Finding the biaxial strain in the (0001) plane that gives GaBN2 (P3m1) a target minimum direct gap

This section determines the biaxial strain in the (0001) plane for which GaBN2 (P3m1) attains a minimum direct gap of 3.106 eV, to within 0.010 eV, using LDA calculations in CP2K. The crystal structures used here had been relaxed beforehand with r2SCAN. The calculations are possible at the settings -0.8, 0, +0.8 and +1.6 % and at no others.

As a starting point, a run at 0 % yields 3.035 eV. This is too low, and a single run does not show which way the setting should move, so a second run is made at +1.6 %. It gives 3.145 eV.

By a linear estimate from the two most recent runs, the target lies at about +1.03 %. The calculation at the nearest available setting, +0.8 %, gives 3.103 eV. This result lies close enough to the target, so no further runs are needed.